The target is a lattice parameter a of 4.51 Å ± 0.05 Å for BN (zinc blende). The share of N replaced by P is varied and each setting is evaluated with PBEsol in Quantum ESPRESSO. Calculations are available only at the following settings: 0, 25, 50, 75 and 100 %.

The search starts at 25 %, giving 3.88 Å. This is below the target. A second run at 50 % establishes the direction and gives 4.10 Å. From a straight line through the last two runs, the target lies at about 97 %. The run at 100 %, the closest available setting, gives 4.52 Å. This agrees with the target within the tolerance. The search ends after three runs.

For reference, the full set of runs is tabulated below in order of execution.

```
share replaced (%),a (Å)
25,3.88
50,4.10
100,4.52
```